Using PBE in VASP, we determined the biaxial strain in the (111) plane required for the volume per atom of NaBr (rock salt) to equal 26.847 Å³ within 0.050 Å³. Runs are available at -1.5, -0.75, 0, +0.75 and +1.5 % and at no other settings.

The first run was performed at -0.75 % and gave 27.061 Å³. The next setting, -1.5 %, was selected on physical grounds: the value so far was too high, and stretching a crystal usually gives it more volume. This run gave 26.817 Å³. With this value inside the tolerance, the search was concluded. By interpolation, the precise value of 26.847 Å³ corresponds to about -1.408 %.